Which of the films that contain antimony has the wanted electron affinity

The question is which of 15 films that contain antimony has an electron affinity of 4.50 eV, within 0.03 eV. I calculate the electron affinity with revTPSS in VASP, one candidate at a time. The structures come from an earlier relaxation with r2SCAN, not with the method used here. We already have the band gap for every candidate from earlier calculations. They are:

```
candidate           crystal structure                     film  band gap (eV)
B3SbAs2(11-20)                   P3m1                    7.0 Å            0.4
AlGa4Sb5(100)                    Imm2                    4.3 Å            1.1
AlGa2Sb2As(100)                  Imm2                    8.6 Å            0.6
AlGa4Sb2As3(11-20)                R3m                    8.3 Å            0.9
Al5SbAs3P(11-20)                  R3m                    4.0 Å            2.0
PtSbAs(001)                     P2_13                    6.2 Å            0.3
InSb(11-20)                  wurtzite                    6.9 Å            0.8
GaIn2SbAs2(100)                  Imm2                    8.6 Å            1.1
Al7Sb2As5(110)                      –  14 Å, Sb at the surface            0.4
Al4SbAsP2(11-20)                  R3m                    8.1 Å            1.0
Al2InSb2As(010)                    Cm                    8.7 Å            0.9
In3Sb2As(010)                    Imm2                   20.3 Å            0.2
AlInSbP(11-20)                    R3m                    8.5 Å            1.2
AlGa2In2Sb5(11-20)                R3m                    9.0 Å            0.8
Al4GaSb5(010)                    Imm2                   10.9 Å            0.6
```

Earlier results for films that contain antimony show that those with a larger band gap mostly have a smaller electron affinity, and I use that to guide the choice. My first calculation is for Al7Sb2As5(110) and gives 4.46 eV. That is too low, so I take a crystal with a smaller band gap next: PtSbAs(001), whose band gap is 0.3 eV. It gives 4.51 eV. It falls within the tolerance, so this crystal is the one, found after two runs.